# Search over the strain along [010] under uniaxial stress for a target volume per atom in HfTi3C2N2 (Pmm2)

We determine the strain along [010] under uniaxial stress at which the volume per atom of HfTi3C2N2 (Pmm2) reaches 10.011 Å³ within 0.020 Å³, using PET-OMAD-S calculations in UPET. Calculations are available only at the following settings: -3, -1.5, 0, +1.5 and +3 %.

The first setting, 0 %, yields 10.202 Å³. The current value is too high. Since stretching a crystal usually gives it more volume, the next run uses -3 % and gives 10.001 Å³. As this is within tolerance of the target value, no further runs are needed. Interpolation between runs gives exactly 10.011 Å³ at about -2.85 %.